Matching a target volume per atom in Si3N4 (P6_3/m) by varying the pressure

The pressure is sought at which the volume per atom of Si3N4 (P6_3/m) reaches 10.43 Å³, within 0.02 Å³. This is answered by calculations with PBEsol in GPAW 26.7.0. The runs are limited to 0, 3, 6 and 9 GPa.

The starting point is 0 GPa. There, 10.56 Å³ is found. The present value is too high. The side to search is set by a known relation: pressure lowers the volume per atom. Accordingly 6 GPa is used. It yields 10.31 Å³. The target is placed at about 3.1 GPa by a straight line through the last two runs. The run at 3 GPa, the nearest setting, gives 10.43 Å³. The target of 10.43 Å³ is therefore reached within the tolerance. The search stops here.